# Screening crystals that contain lead by formation energy

The task is to find which of 12 crystals that contain lead has a formation energy of -2.1435 eV/atom, to within 0.1000 eV/atom. Calculations with r2SCAN in VASP 6.6.1 give the formation energy of one candidate at a time. The table below lists the mean atomic mass of each candidate, which is already known.

| candidate | structure | mean atomic mass (u) |
|---|---|---|
| PtPb4 | Ccce | 205 |
| Pb4Se3S | Pmmm | 137 |
| SnPbB2O6 | R-3 | 44 |
| Nb6GaPb | Pm-3 | 104 |
| Ba3Ta2PbO9 | P6_3/mmc | 75 |
| Pb2OF2 | P4_2/nmc | 94 |
| BaZr2PbO6 | P4/mmm | 62 |
| TiPbSO2 | P4/mmm | 64 |
| Cd2Pb3Te4Se | Cm | 144 |
| Cs2Pb2I3Br3 | Pmc2_1 | 130 |
| SrYPb6 | Fm-3m | 177 |
| PtPb3Te2Se2 | Pm | 154 |

For crystals that contain lead, earlier results link a higher mean atomic mass to a higher formation energy in most cases, and the search relies on this link.

1. The first candidate is Cs2Pb2I3Br3, and its formation energy is -1.4731 eV/atom.
2. That is too high, so the next candidate has a lower mean atomic mass: Nb6GaPb, at 104 u. It gives -0.0822 eV/atom.
3. For Nb6GaPb, the value moves the wrong way despite its mean atomic mass, which shows the limits of the rule of thumb. The search continues. Since the value is too high, the search moves to SnPbB2O6, whose mean atomic mass is lower at 44 u. Its result is -2.1812 eV/atom.

This crystal is the one the search looks for, so the search ends.